Among 8 crystals of space group Pa-3 that contain antimony, we look for one whose density comes to 4.727 g/cm³, allowing 0.200 g/cm³ either way. We calculate the density with PBEsol in Quantum ESPRESSO 7.5, one crystal at a time.

For each candidate, the mean atomic mass is already available. The table below lists it.

| candidate | mean atomic mass (u) |
|---|---|
| BaSb2 | 126.95 |
| AlSb | 74.37 |
| PdSb2 | 116.65 |
| ZnSb2 | 102.97 |
| GaSb | 95.74 |
| AuSb2 | 146.83 |
| PtSb2 | 146.20 |
| SiSb2 | 90.54 |

Earlier results for crystals of space group Pa-3 that contain antimony show that those with a higher mean atomic mass mostly have a higher density as well. We can use this to guide our choice among the candidates.

To begin, we calculate AuSb2 and obtain a density of 9.839 g/cm³. To bring the value down, a crystal with a lower mean atomic mass is needed. GaSb, with a mean atomic mass of 95.74 u, gives 6.141 g/cm³. The last two results define a straight line, and that line meets the target at a mean atomic mass of about 76.20 u. Of the remaining candidates, AlSb, with 74.37 u, is the best match. It gives 4.676 g/cm³. That is within the tolerance, which means we have found the crystal we wanted.